Finding the thickness of a film with (001) faces that gives TiO2 (Pnma) a chosen band gap

Using PBEsol in VASP, we search for the thickness of a film with (001) faces at which the band gap of TiO2 (Pnma) equals 2.61 eV, give or take 0.01 eV. Calculations are available only at 4.5, 9, 13.5 and 18 Å, so the answer has to be one of these settings.

The first run, at 13.5 Å, gives 2.63 eV. Too high so far. Since one run alone does not show which way to go, a second one follows at 9 Å, yielding 2.61 eV. This lies within the tolerance, so 2.61 eV counts as reached after two runs in total.